We look for the share of Al replaced by Ga at which the volume per atom of Al2AsP (Pmn2_1) reaches 22.2 Å³ within 0.1 Å³, and answer this with GFN1-xTB calculations in tblite. Only the settings 0, 25, 50 and 75 % are open to calculation.

The first run, at 0 %, gives 21.5 Å³. A first result below the target at the outermost setting leaves only one direction open. The search therefore turns to 25 % and finds 21.8 Å³. A straight line through the last two runs reaches the target at about 58 %. The nearest available setting is 50 %, and it gives 22.2 Å³. The result meets the target within the tolerance, and the search stops after three runs.